## Finding the biaxial strain in the (0001) plane that gives ZnSnO3 (R32) the wanted mean nearest-neighbour distance

The question for ZnSnO3 (R32) is at which biaxial strain in the (0001) plane its mean nearest-neighbour distance reaches 2.027 Å, within 0.002 Å. I am answering it with rigid-ion Morse calculations in LAMMPS 22 Jul 2025. Runs are possible only at -2, -1, 0, +1 and +2 %, so the answer has to come from these settings.

I started at 0 %, which gives 2.021 Å. The value so far was too low. Since stretching a crystal usually moves its atoms apart, I moved to +1 %, on the side this points to, and obtained 2.028 Å. With that, the target of 2.027 Å is met within the tolerance, after two runs in total. From interpolation between the runs, I put the exact point for 2.027 Å at about +0.86 %.